Search for the biaxial strain in the (001) plane that sets the band gap of AlTlH4 (I4/mcm)

This section searches for the biaxial strain in the (001) plane that gives AlTlH4 (I4/mcm) a band gap of 1.38 eV, with a tolerance of 0.03 eV. All runs use GLLB-SC, as implemented in GPAW. Before these calculations, all structures had been relaxed with PBE. The available settings are limited to 0, +1.5, +3 and +4.5 %.

At +3 %, the first run yields 1.55 eV.

The value is above the target. Since a single run gives no direction, a second run follows at +4.5 %, with 1.76 eV.

A straight line through the last two runs reaches the target at about +1.8 %. The nearest available setting is +1.5 %, which gives 1.39 eV.

The result lies within the tolerance, so the search stops here.